The goal is a volume per atom of 31.469 Å³, to within 0.900 Å³, among 13 crystals of three elements. Candidates are calculated one after another with r2SCAN+D3(BJ) in GPAW.

The mean atomic mass of each candidate is already known:

| candidate | mean atomic mass (u) |
|---|---|
| W2Se3S (Pmn2_1) | 106.11 |
| Ca3AsP (Pmm2) | 45.23 |
| Al4PN3 (P-43m) | 22.62 |
| Na3BS3 (C2/c) | 25.14 |
| In3As2P (Imm2) | 87.55 |
| AlBN2 (P-4m2) | 16.45 |
| CaMg2Cl6 (C2/m) | 33.49 |
| ZnH2O2 (P-3m1) | 19.88 |
| MoSeS (Cm) | 68.99 |
| B2AsP (P-4m2) | 31.88 |
| TiMoS4 (Cm) | 45.34 |
| ZrGeTe4 (Cmc2_1) | 112.38 |
| Mg2AsI (R3m) | 62.61 |

Earlier results for crystals of three elements show that those with a higher mean atomic mass mostly have a larger volume per atom. This guides the choice of candidates.

1. The calculation for CaMg2Cl6, the first candidate, yields 23.713 Å³.
2. Too low, so next comes a crystal with a higher mean atomic mass: Mg2AsI, at 62.61 u. It gives 31.069 Å³.

This crystal matches the target value 31.469 Å³, so the search stops after two runs.